### Target ionisation energy: a search through films that contain arsenic

The question was which of 11 films that contain arsenic came to an ionisation energy of 4.87 eV, within 0.03 eV. Candidates were calculated one after the other with PBEsol in VASP 6.6.1.

The table below records the mean nearest-neighbour distance of the candidates, taken from earlier calculations.

| candidate | crystal structure | film | mean nearest-neighbour distance (Å) |
|---|---|---|---|
| Al3AsP2(010) | Imm2 | 11.8 Å | 2.361 |
| Al3Sb2As(11-20) | P3m1 | 6.4 Å | 2.559 |
| InAs(110) | zinc blende | 12.9 Å | 2.623 |
| Sr3As4(010) | Fdd2 | 13.3 Å | 2.757 |
| AlInAs2(11-20) | P3m1 | 6.2 Å | 2.492 |
| Al6SbAs5(10-10) | P31m | 18.3 Å | 2.461 |
| Al5AsP4(100) | I-4 | 17.4 Å | 2.359 |
| AlGaInAs3(100) | Imm2 | 8.2 Å | 2.477 |
| AlGa4As3P2(11-20) | R3m | 5.9 Å | 2.383 |
| GaInAsN(11-20) | P3m1 | 3.8 Å | 2.030 |
| YAsO4(001) | I4_1/a | 8.4 Å | 1.812 |

The next candidate was chosen using earlier results for films that contain arsenic, in which a larger mean nearest-neighbour distance mostly came with a lower ionisation energy.

The search began with AlGa4As3P2(11-20). Result: 5.22 eV.

Result too high. Moved to a larger mean nearest-neighbour distance with AlInAs2(11-20) (2.492 Å): 5.32 eV.

AlInAs2(11-20) went the wrong way, against the rule of thumb. The mean nearest-neighbour distance evidently did not decide the result alone. Continued. To bring the value down toward the target, a larger mean nearest-neighbour distance was tried: InAs(110), at 2.623 Å, which gave 4.86 eV.

That matched the target of 4.87 eV within the tolerance, and the search among crystals stopped here.